We want the strain along [11-20] under uniaxial stress at which Ir3Ru4 (P3m1) has a transverse strain of 0.290 %, to within 0.060 %. The runs use CHGNet 0.3.0 in the chgnet package. The available settings are -1.5, -0.75, +0.75 and +1.5 %. There are no runs at any other setting.

The first calculation, at -1.5 %, yields 0.613 %. The value so far is too high. Since a crystal that is stretched in one direction usually shrinks across it, the next setting to try is -0.75 %, on the side that this points to. It gives 0.305 %. That is within the tolerance, so the search stops here.